**Searching crystals of three elements for a wanted minimum direct gap**

The aim here is to find, among 13 crystals of three elements, one with a minimum direct gap of 2.213 eV to within 0.200 eV. Each candidate is calculated in turn using PBEsol in GPAW 26.7.0 with local orbitals. The crystal structures had been relaxed beforehand with r2SCAN. The mean atomic mass is already known for each candidate and is listed below.

```
candidate,mean atomic mass (u)
Ga2TeS2 (I4_1md),66.23
YTeCl (P6_3mc),83.99
Si2GeO6 (C222),24.98
Cu2GeS3 (Cc),49.32
Al2HgTe4 (I-4),109.28
ZrHfS4 (I-4m2),66.33
Pb2TeSe (Cm),155.24
HgPbS2 (P3m1),117.98
K2PtCl4 (P4/mmm),59.30
Ge6TeSe5 (Cm),79.85
BaTiF6 (R-3m),37.40
Pb8TeSe7 (C2/m),146.12
ScOF (P2_1/c),26.65
```

For crystals of three elements, a higher mean atomic mass has mostly gone along with a smaller minimum direct gap in earlier results. That trend guides which candidate to try.

1. Starting with Al2HgTe4, the calculation gives 1.168 eV.
2. With the result below the target, we try YTeCl, whose mean atomic mass of 83.99 u is lower. Its result is 2.135 eV.

This is the crystal we were looking for, so the search stops here.